The question is at which pressure the lattice parameter c of Si3Ge (P3m1) reaches 18.86 Å, within 0.02 Å. This is answered by calculations with Tersoff in LAMMPS 22 Jul 2025. Calculations can be carried out at 0, 2, 4 and 8 GPa only.

The first run, at 0 GPa, gives 19.00 Å. The value so far is too high. Since pressure usually shortens the lattice parameters, the next run uses 2 GPa, which gives 18.87 Å. This falls within the tolerance, so the search is complete after two runs.